The aim is to find, among 15 crystals that contain caesium, a crystal whose effective hole mass is 3.590 mₑ within 0.200 mₑ. Each candidate is calculated in turn with r2SCAN in GPAW 26.7.0. The crystal structures were relaxed beforehand with PBE.

Earlier calculations give the band gap of each candidate, as listed below.

| candidate | structure | band gap (eV) |
|---|---|---|
| CsKAu2 | P4/mmm | 0.5 |
| CsRbSn2Br6 | P4/mmm | 0.8 |
| Cs2NaBiF6 | Fm-3m | 5.5 |
| Cs2NiF6 | Fm-3m | 2.4 |
| Cs3KBr4 | Im-3m | 4.6 |
| CsLuS2 | R-3m | 2.5 |
| CsRbLi4I6 | C2/m | 4.3 |
| CsRbMg2Cl6 | P-6m2 | 5.8 |
| CsK3Br4 | Im-3m | 4.5 |
| CsKAgSbCl6 | F-43m | 1.7 |
| CsMgCl3 | P6_3/mmc | 5.9 |
| CsKSe3 | Cmc2_1 | 1.0 |
| CsRbAu2 | P4/mmm | 1.0 |
| CsSnBr3 | cubic perovskite | 0.8 |
| CsTlIBr | P4/mmm | 3.1 |

For crystals that contain caesium, earlier results show that the effective hole mass is mostly larger when the band gap is larger, so the next candidate is chosen with that in mind. The first candidate is Cs2NiF6, and its effective hole mass comes out as 5.143 mₑ. That is too high, so a crystal with a smaller band gap comes next: CsRbSn2Br6, with 0.8 eV. It gives 0.072 mₑ. A linear estimate puts the target near a band gap of 1.9 eV, so CsKAgSbCl6, the nearest remaining at 1.7 eV, comes next. The result is 0.420 mₑ. After three runs, the search ends without a match. The results and the search rule point to a band gap between 1.7 eV and 2.4 eV, and none of the remaining untried candidates lies in that range. The closest was Cs2NiF6, with 5.143 mₑ.